Screening lithium interstitials in crystals that contain carbon for a target defect formation energy

We are looking for a crystal with a defect formation energy of 1.320 eV, give or take 0.100 eV, among 12 lithium interstitials in crystals that contain carbon. Each candidate is calculated in turn with PET-OMat-S, using UPET.

For each candidate, the maximum shift of a host atom from previous calculations is listed below.

| candidate | crystal structure | defect | max. shift of a host atom (Å) |
|---|---|---|---|
| Si4SnC5 | R3m | Li interstitial, cell of 31 atoms | 0.1 |
| Si4Ge2SnC3 | R3m | Li interstitial, cell of 31 atoms | 0.1 |
| MgCO3 | R-3c | Li interstitial, cell of 41 atoms | 0.3 |
| GeC3 | P-4m2 | Li interstitial, cell of 33 atoms | 0.1 |
| SiC | P6_3mc | Li interstitial, cell of 33 atoms | 0.1 |
| Si4GeSn2C5 | Pm | Li interstitial, cell of 25 atoms | 0.4 |
| C | diamond | Li interstitial, cell of 33 atoms | 0.1 |
| GeC | zinc blende | Li interstitial, cell of 55 atoms | 0.1 |
| Al3InC3 | P-6m2 | Li interstitial, cell of 29 atoms | 0.1 |
| TaSiC2 | R3m | Li interstitial, cell of 29 atoms | 0.6 |
| Ta2Si3C5 | R3m | Li interstitial, cell of 41 atoms | 0.7 |
| WSiC2 | P3m1 | Li interstitial, cell of 33 atoms | 0.2 |

Previous results suggest that, for lithium interstitials in crystals that contain carbon, the defect formation energy is mostly lower where the maximum shift of a host atom is larger. Candidates are picked with this in mind.

The calculation for the Li interstitial in WSiC2, the first candidate, gives 0.722 eV. That is too low, so a crystal with a smaller maximum shift of a host atom is next: the Li interstitial in Si4SnC5, whose maximum shift of a host atom is 0.1 Å. It gives 1.315 eV. That is the one. Two runs in all.